The question here is which pressure gives H3CF (P2_1/c) a lattice parameter b of 6.964 Å, to within 0.030 Å. Calculations with HSE06+D3, run in VASP 6.6.1, are used to answer it. Within this protocol, a run can be made at each of 0, 0.5, 1 and 1.5 GPa, and at no setting outside this list.

Run 1 is made at 1 GPa. It gives 7.069 Å. The value so far is too high. Since pressure usually shortens the lattice parameters, the next run moves to 1.5 GPa, which gives 6.962 Å. This value satisfies the tolerance, so the protocol stops at this point. Between the runs, an interpolation places the exact value of 6.964 Å near 1.491 GPa.